Search among crystals of space group P3m1 that contain selenium for a crystal with the wanted elastic constant C11

The goal is an elastic constant C11 of 73.93 GPa, with a tolerance of 1.00 GPa. We go through 12 crystals of space group P3m1 that contain selenium one at a time and calculate the elastic constant C11 with MACE-MPA-0 in MACE 0.3.16.

From earlier calculations, the mean nearest-neighbour distance of every candidate is already known:

| candidate | mean nearest-neighbour distance (Å) |
|---|---|
| MgCd3Se4 | 2.66 |
| CdPbTeSe | 2.87 |
| Cu2SeS | 2.30 |
| ZnBeCdSe3 | 2.40 |
| Mg2Zn3CdSe6 | 2.53 |
| Zn3HgTe2SeS | 2.55 |
| InAuSe2 | 2.61 |
| Hg3Te2Se | 2.80 |
| MgZn2CdSe4 | 2.54 |
| Mg8Hg4TeSe4S7 | 2.55 |
| Cd3Hg3SeS5 | 2.59 |
| Zn3SiSe | 2.47 |

Earlier results for crystals of space group P3m1 that contain selenium show that those with a larger mean nearest-neighbour distance mostly have a lower elastic constant C11. This guides the choice of the next candidate.

We start with MgCd3Se4, which gives 60.33 GPa. The result lies below the target. We move to a smaller mean nearest-neighbour distance and take Mg2Zn3CdSe6 (2.53 Å), which yields 76.52 GPa. Since the value is too high, the next choice is Zn3HgTe2SeS, with a larger mean nearest-neighbour distance of 2.55 Å. The calculation returns 60.40 GPa. To bring the result up toward the target, we choose a smaller mean nearest-neighbour distance: MgZn2CdSe4 with 2.54 Å, giving 74.50 GPa. This crystal is the one the search looks for, so the search ends here.